The task: find, among 10 crystals that contain fluorine, one with a static permittivity of 17, to within 1. Each candidate is calculated separately with PBEsol in Quantum ESPRESSO. Each candidate's band gap has been calculated before. The values are listed below.

| candidate | structure | band gap (eV) |
|---|---|---|
| CsPbF3 | R3c | 3.313 |
| SnF2 | P4_12_12 | 3.103 |
| Cs3AlF6 | Fm-3m | 6.489 |
| RbAlF4 | P4/mbm | 7.002 |
| PbBrF | P4/nmm | 2.461 |
| LaSeF | P6_3/mmc | 1.569 |
| BaSrF4 | P4/nmm | 6.681 |
| LiSbF6 | Fm-3m | 4.777 |
| KAlF4 | P4/mbm | 7.010 |
| LiZnAlF6 | P312 | 5.684 |

In crystals that contain fluorine, band gap and static permittivity mostly move in opposite directions: a larger band gap goes with a lower static permittivity. Earlier results show this, and we use it here.

The search begins with BaSrF4, which gives 8. Since the result is too low, we choose a crystal with a smaller band gap. This is LiSbF6, at 4.777 eV. Its result is 5. This is further from the target, not closer. So band gap does not explain everything. The search continues after LiSbF6. Since the result is too low, we choose a crystal with a smaller band gap. This is PbBrF, at 2.461 eV. Its result is 43. Since the result is too high, we choose a crystal with a larger band gap. This is CsPbF3, at 3.313 eV. Its result is 16. Done. CsPbF3 has 16, close enough to 17. In total: four runs.